PET-OMat-S calculations in UPET are used to find the biaxial strain in the (001) plane at which the volume per atom of CaMnO2 (C2/m) equals 12.329 Å³ to within 0.030 Å³. Runs are available at -2.4, -1.6, -0.8 and 0 % and at no other settings.

The first run, at 0 %, gives 12.679 Å³. The value obtained so far is too high. Since stretching a crystal usually gives it more volume, the next run uses -0.8 %, which gives 12.549 Å³. Fitting a straight line through the last two runs, we expect the target near -2.15 %. The closest setting available is -2.4 %, and there the result is 12.274 Å³. Since the results at -2.4 % and -0.8 % bracket the target, we try -1.6 %, which lies between the two, and get 12.413 Å³. Since -2.4 % and -1.6 % are neighbours among the available settings and the target of 12.329 Å³ lies between their results, there is nothing further to try. Neither result is within the tolerance. The nearer one belongs to -2.4 %, at 12.274 Å³. Interpolating linearly between them, the target would be met at roughly -2.08 %.